**Selecting one of the crystals that contain ruthenium by its density of states near the Fermi level**

Which of 11 crystals that contain ruthenium has a density of states near the Fermi level of 0.203 states/eV per atom, within 0.010 states/eV per atom? The density of states near the Fermi level is calculated for one candidate at a time, with LAK in VASP. All structures were first relaxed with PBEsol. The values were then calculated on these structures. For all candidates, the mean atomic mass is known in advance. The values are as follows.

| candidate | mean atomic mass (u) |
|---|---|
| Ni2RuSi6 (Immm) | 43 |
| Al2NiRu (P4/mmm) | 53 |
| Ru3Mo (Imm2) | 100 |
| MnCoRu2Ge2 (P3m1) | 77 |
| BaAl2RuO6 (R32) | 39 |
| RuWO5 (I4mm) | 52 |
| SrRuO3 (cubic perovskite) | 47 |
| Co2Ru2Si3Ge (Pm) | 60 |
| Nb2CuRu (P4mm) | 88 |
| Pd3PtRu2Si3 (Amm2) | 89 |
| Ru2C3 (P6_3/mmc) | 48 |

For crystals that contain ruthenium, earlier results link a higher mean atomic mass with a higher density of states near the Fermi level in most cases. The choice of the next candidate followed this rule.

The search starts with BaAl2RuO6. The result is 0.090 states/eV per atom. This is too low. A crystal with a higher mean atomic mass is next. This is RuWO5, with a mean atomic mass of 52 u. It gives 0.354 states/eV per atom. This is too high. A crystal with a lower mean atomic mass is next. This is Ni2RuSi6, with a mean atomic mass of 43 u. It gives 0.210 states/eV per atom. The crystal meets the condition. The search took three runs.